For Zn3Ni2Cu (P4/mmm), the question is which biaxial strain in the (110) plane gives a density of 8.77 g/cm³, with a tolerance of 0.02 g/cm³. The runs use PBEsol in VASP. Calculations are available only at -2, -1, 0, +1 and +2 %.

The search begins at 0 %, which gives 8.84 g/cm³. The value found up to this point is too high. Stretching a crystal usually lowers its density, so the search moves to +2 %, where the result is 8.69 g/cm³. A straight line through the last two runs reaches the target at about +0.9 %. The nearest available setting is +1 %, which gives 8.76 g/cm³. The search ends at +1 %, where the value of 8.76 g/cm³ meets the target, after three runs.